Which of 10 crystals with the rock-salt structure has a minimum direct gap of 1.24 eV, within 0.20 eV? To find out, we calculate the minimum direct gap with G0W0@PBE in VASP for one candidate after another. Before these calculations, all structures had been relaxed with r2SCAN.

For all candidates the mean atomic mass is already known. It is listed here.

<table>
<tr><th>candidate</th><th>mean atomic mass (u)</th></tr>
<tr><td>CaS</td><td>36.07</td></tr>
<tr><td>KBr</td><td>59.50</td></tr>
<tr><td>AgI</td><td>117.39</td></tr>
<tr><td>ZnO</td><td>40.69</td></tr>
<tr><td>BaTe</td><td>132.47</td></tr>
<tr><td>RbCl</td><td>60.46</td></tr>
<tr><td>RbI</td><td>106.18</td></tr>
<tr><td>CaTe</td><td>83.84</td></tr>
<tr><td>PbTe</td><td>167.40</td></tr>
<tr><td>SrTe</td><td>107.61</td></tr>
</table>

Earlier results for crystals with the rock-salt structure show that those with a higher mean atomic mass mostly have a smaller minimum direct gap. This guides the choice of the next candidate. The first candidate is KBr, whose minimum direct gap comes out at 7.02 eV. The value is too high, which points to a higher mean atomic mass. The next choice, PbTe at 167.40 u, yields 1.14 eV. This is the crystal we were looking for, and the search ends here.